Among 14 crystals that contain indium, one with a longitudinal speed of sound of 6.21 km/s is sought, within 0.10 km/s. The candidates are calculated one by one with MACE-MPA-0 in MACE. For reference, the table gives the mean nearest-neighbour distance of all candidates. The numbers are from earlier calculations.

| candidate | structure | mean nearest-neighbour distance (Å) |
|---|---|---|
| YGaIn2O6 | P-6m2 | 2.1056 |
| InCu6Sn | P-6m2 | 2.6370 |
| Y2AlInN4 | P-4m2 | 2.1357 |
| Al2GaIn3Sb3As3 | Pmm2 | 2.6101 |
| ScInN2 | P4/nmm | 2.2438 |
| In2SbP | P3m1 | 2.6477 |
| Na5InSe2S2 | P2_1 | 2.6970 |
| Ga2In4As5P | Cm | 2.5324 |
| Al2InN3 | P3m1 | 1.9295 |
| GaIn5As6 | Cm | 2.6065 |
| In6As5N | P3m1 | 2.5476 |
| In2Ni3Cu | P-6m2 | 2.5285 |
| InNi2CuSb | P3m1 | 2.5330 |
| AlInPt6 | P4/mmm | 2.7694 |

For crystals that contain indium, earlier data link mean nearest-neighbour distance and longitudinal speed of sound in opposite directions. A larger mean nearest-neighbour distance mostly comes with a lower longitudinal speed of sound. The search follows this link. The first candidate is GaIn5As6. Its longitudinal speed of sound comes out as 3.94 km/s. The value falls short of the target. The search moves to a smaller mean nearest-neighbour distance. Y2AlInN4 has 2.1357 Å and gives 6.17 km/s. The result is within the tolerance of the target. This crystal is the answer, found after two runs.